### Density of CaHf2PbO6 (P4/mmm) as a function of pressure

We look for the pressure at which CaHf2PbO6 (P4/mmm) has a density of 8.54 g/cm³, within 0.01 g/cm³. The runs use PBE in CP2K. Admissible settings: 0, 1.5, 3 and 6 GPa. No intermediate values can be computed.

A first calculation at 0 GPa returns 8.39 g/cm³.

The current result is too low. It is known that pressure raises the density. The search therefore moves to 1.5 GPa, which yields 8.47 g/cm³.

The linear estimate from the last two runs is about 2.8 GPa. The next run is at the nearest setting, 3 GPa, and gives 8.54 g/cm³.

The deviation from the target 8.54 g/cm³ is within the tolerance. The search ends here.

The complete sequence of runs is given in the following table.

\begin{tabular}{lr}
\hline
pressure (GPa) & density (g/cm³) \\
\hline
0 & 8.39 \\
1.5 & 8.47 \\
3 & 8.54 \\
\hline
\end{tabular}